### Tuning the density of RuGe (CsCl type) through the strain along [001] under uniaxial stress

At which strain along [001] under uniaxial stress does the density of RuGe (CsCl type) reach 10.10 g/cm³, within 0.01 g/cm³? We answer this with PBE calculations in CP2K 2026.2. Runs are only possible at the following settings: -2.4, -1.2, 0, +1.2 and +2.4 %.

The first run, at 0 %, gives 10.16 g/cm³. So far the value is too high. Since stretching a crystal usually lowers its density, the next run moves to the side that this points to, with +2.4 %, and gives 10.03 g/cm³. From a linear estimate based on the last two runs, the target lies at about +1.1 %. Running at +1.2 %, the nearest available setting, yields 10.10 g/cm³. Since this lies within the tolerance, no further runs are needed.